# The volume per atom of SrB6 (Pm-3m) as a function of strain along [110] under uniaxial stress

The aim is the strain along [110] under uniaxial stress that brings the volume per atom of SrB6 (Pm-3m) to 10.365 Å³ within 0.006 Å³. The calculations use r2SCAN in GPAW 26.7.0. Calculations are available only at -2.25, -1.5, -0.75 and 0 %.

We begin at 0 %, which gives 10.486 Å³.
It is known that stretching a crystal usually gives it more volume. As the result was too high, the search moved to −0.75 % and obtained 10.445 Å³.
Drawing a straight line through the last two results gives about −2.21 % for the target. At −2.25 %, the nearest setting available, the result is 10.364 Å³.
With this, the search for 10.365 Å³ is complete after three runs.